**A target ionisation energy among films that contain oxygen**

The search covers 9 films that contain oxygen, looking for an ionisation energy of 6.57 eV give or take 0.03 eV. Each candidate is calculated in turn, with vdW-DF in SIESTA 5.4.2. Geometries come from an earlier relaxation with PBE.

The table lists the band gap for each candidate, taken from earlier calculations.

```
candidate,crystal structure,film,band gap (eV)
TiO2(001),rutile,5.9 Å,2.663
V2Cd2O7(110),C2/m,11.1 Å,2.640
PbSbAsO6(11-20),P312,5.2 Å,2.717
Al2O3(0001),R-3c,8.7 Å,4.821
LiTaO3(11-20),R3c,10.4 Å,3.424
Ba2CaMoO6(110),Fm-3m,12.0 Å,2.004
AlGaO3(100),C2/m,17.7 Å,3.103
MgGeO3(001),C2/c,10.3 Å,2.068
BiVO4(110),I4_1/amd,5.2 Å,3.163
```

For films that contain oxygen, earlier results link a larger band gap with a higher ionisation energy in most cases. That trend steers the choice of candidate.

The first candidate is LiTaO3(11-20), with an ionisation energy of 6.74 eV. Too high. The next candidate should have a smaller band gap, so BiVO4(110) (3.163 eV) is tried. It gives 7.64 eV. Against the rule of thumb, BiVO4(110) ends up further from the target. Clearly band gap is not the only factor. The search goes on. Since the value is too high, MgGeO3(001) is chosen for its smaller band gap of 2.068 eV. Its result is 6.57 eV. This is the crystal that was looked for, so the search ends here.